Which of 15 crystals that contain silicon has a maximum zone-centre phonon frequency without LO shift of 390.4 cm⁻¹, within 30.0 cm⁻¹? The maximum zone-centre phonon frequency without LO shift is calculated with LDA in VASP 6.6.1 for one candidate at a time. Listed below is the mean atomic mass of every candidate, which is known in advance.

| candidate | structure | mean atomic mass (u) |
|---|---|---|
| TiSiC2 | P3m1 | 25 |
| NiPdSiGe | Pmc2_1 | 66 |
| FeCoRuSi | F-43m | 61 |
| SiGe | Pmna | 50 |
| ZrHfSi2O8 | I-4m2 | 38 |
| SiO2 | P4_32_12 | 20 |
| Si3Ge | P2/m | 39 |
| SiC | Pnnm | 20 |
| TiVSi2 | Pmm2 | 39 |
| Zr5SiN8 | I-4 | 43 |
| TaSi2C3 | I-4m2 | 46 |
| SiGe | P6_3/mmc | 50 |
| HfMoSi2 | Pmm2 | 83 |
| SnSiO4 | I-4m2 | 35 |
| NbSiC2 | P6_3mc | 36 |

Earlier results for crystals that contain silicon show that those with a higher mean atomic mass mostly have a lower maximum zone-centre phonon frequency without LO shift, which guides the choice among these candidates.

The first candidate is Si3Ge, and its maximum zone-centre phonon frequency without LO shift comes out as 497.3 cm⁻¹.

Since the result is too high, the next candidate has a higher mean atomic mass. This is TaSi2C3, at 46 u, and it gives 800.6 cm⁻¹.

With TaSi2C3, the result moved further from the target, against the guide, so the mean atomic mass alone does not settle the matter. The search goes on. With the result above the target, NiPdSiGe is chosen for its higher mean atomic mass of 66 u. It gives 380.5 cm⁻¹.

Since this is within the tolerance of the target value, this crystal is the one that was looked for, found after three runs.